# Mean nearest-neighbour distance of BaCaTi2O6 (Fm-3m) as a function of biaxial strain in the (110) plane

Target: a mean nearest-neighbour distance of 2.124 Å ± 0.001 Å for BaCaTi2O6 (Fm-3m). Setting varied: biaxial strain in the (110) plane. Method: PET-OMAD-S in UPET 0.3.1. Runs are available only at 0, +1, +2 and +3 %.

A first calculation at 0 % yields 2.118 Å. Because stretching a crystal usually moves its atoms apart, a value that is too low calls for a move toward +2 %. That run gives 2.124 Å. The result matches the target of 2.124 Å within the tolerance, so the search stops after two runs.